We look for the biaxial strain in the plane normal to [111] that brings the volume per atom of HfC (rock salt) to 12.26 Å³ within 0.03 Å³, calculating with PBE in the unnamed plane-wave code. Within this protocol, a run can be made at each of -2.5, -2.08, -1.67, -1.25, -0.83, -0.42, 0, +0.42, +1.67 and +2.08 %, and at no setting outside this list.

A first calculation at +0.42 % returns 12.66 Å³. So far the result is too high. It is known that stretching a crystal usually gives it more volume. The search therefore continues with -0.42 %, and the calculation returns 12.50 Å³. From the last two results a linear estimate of -1.68 % follows. The nearest available setting to this is -1.67 %, which gives 12.27 Å³. This value satisfies the tolerance, so the protocol stops at this point.